For GeO2 (rutile), I want the biaxial strain in the (100) plane that puts the volume per atom at 9.682 Å³, within 0.020 Å³. The runs use PBEsol in VASP 6.6.1. Only the settings 0, +1.5, +3 and +4.5 % can be calculated here.

At +4.5 %, the first result is 9.816 Å³. The last result was too high. Since stretching a crystal usually gives it more volume, the target lies toward +1.5 %, and that run gave 9.550 Å³. The last two runs, joined by a straight line, point to about +3.0 %. I take +3 % as the nearest setting and obtain 9.680 Å³. It meets the target of 9.682 Å³ within the tolerance, so I made no further runs.